## CaSe (rock salt): setting the mean nearest-neighbour distance by means of pressure

The pressure is varied until the mean nearest-neighbour distance of CaSe (rock salt) equals 2.841 Å to within 0.005 Å. Each run is a calculation with PET-OMAD-S in UPET. Calculations are available only at the following settings: 0, 2, 4 and 6 GPa.

The first run, at 0 GPa, gives 2.934 Å.
With the value too high, the relation that pressure usually brings the atoms closer together determines the side on which to continue. The run at 4 GPa returns 2.866 Å.
A linear estimate based on the last two results places the target near 5.5 GPa. The run is made at the closest available setting, 6 GPa, and yields 2.839 Å.
The result matches the target within the tolerance, and the workflow stops after three runs.